The aim is the biaxial strain in the (001) plane at which YCr5Fe7 (Imm2) has an in-plane stress of -4.13 GPa (tolerance 0.80 GPa). Runs were done with PBEsol in VASP 6.6.1. There are no runs outside -2, -1, +1 and +2 %, so intermediate settings cannot be checked.

At -2 % the result is -8.48 GPa. Current result: too low. More stretching needs more tensile stress, so the correction points one way, and +1 % is the next run. It gives 3.65 GPa. A straight line through the last two runs hits the target at about -0.9 %. The nearest available setting is -1 %, which gives -4.07 GPa. That is within the tolerance of the target, so the search stops here after three runs.